**Which of the crystals of three elements has the wanted volume per atom**

We seek, among 14 crystals of three elements, a crystal whose volume per atom is 31.56 Å³, to within 0.50 Å³. Candidates are calculated one after another with PBEsol in VASP.

The candidates and their known mean atomic masses appear in the table.

```
candidate  structure  mean atomic mass (u)
ScAlN2        Pmc2_1                    25
ZrW3N4          C2/m                    87
Na2W3O9        P-3m1                    53
HfTiH4        P4/mmm                    38
Hg5Te2Se3        R3m                   150
La2MnGa6       Fm-3m                    83
Al2PN         Pmn2_1                    25
In2Pd3Bi2       C2/m                   138
MgB2H8        P4_2nm                     5
In3BiO6           R3                    65
Ti2P4S         P-6m2                    36
In2BN3        P6_3mc                    47
HfTi3C4        Pm-3m                    46
Zn3CdSe8         R-3                    78
```

Among crystals of three elements, a higher mean atomic mass has mostly gone with a larger volume per atom in earlier results. The search uses this to choose among the candidates.

The search starts with ZrW3N4. The result is 10.56 Å³.

The result falls short of the target. We therefore turn to Hg5Te2Se3, whose mean atomic mass of 150 u is higher. Its value is 31.22 Å³.

This meets the target of 31.56 Å³ within the tolerance. The crystal sought has been found after two runs.